We have been working through 11 crystals that contain copper to find one with a bulk modulus of 55 GPa, within 4 GPa, by calculating the bulk modulus of each candidate in turn with PET-OMat-S in UPET 0.3.1.

The formation energy of each candidate is known from earlier calculations and is listed in the table below.

```
candidate    structure  formation energy (eV/atom)
ScCuSe2          I-42d                       −0.97
CoCuSe2           P3m1                       −0.10
Cu4Se3C4SN4        R3m                        0.18
Ta2CoCuSn2        P3m1                        0.06
NiCu2Ag          I-4m2                        0.12
CoCu2Ag         P4/mmm                        0.18
Cu2Ag7Sn3         P3m1                        0.12
NiCu2Ru         P4/mmm                        0.29
InCu2Au         P4/mmm                       −0.05
K2CuPbBr6        Fm-3m                       −1.15
Cu3Ag3N2         P-4m2                        0.50
```

Within crystals that contain copper, earlier results show the formation energy and the bulk modulus rising together for the most part, with a higher formation energy mostly meaning a higher bulk modulus, and this informed the order of the search.

1. We began with CoCu2Ag and obtained a bulk modulus of 132 GPa.
2. The result was too high. We therefore chose a candidate with a lower formation energy, ScCuSe2 with −0.97 eV/atom, and obtained 58 GPa.

That matches the target of 55 GPa, and the search was complete.